Finding the pressure at which SnPbAs2 (R3m) reaches a target volume per atom

Calculations with LDA in SIESTA were used to determine the pressure at which SnPbAs2 (R3m) attains a volume per atom of 31.41 Å³, within 0.20 Å³. Only the settings 0, 1, 2 and 4 GPa are accessible in the present set of runs.

A first calculation at 0 GPa results in 32.62 Å³. At this stage the result was too high. It is known that pressure lowers the volume per atom, so 2 GPa was chosen next, giving 30.67 Å³. From a straight line through the two most recent points, the target lies at roughly 1.2 GPa. At 1 GPa, the closest setting available, we obtain 31.54 Å³. The result agrees with the target of 31.41 Å³ within the tolerance, so the search stopped here.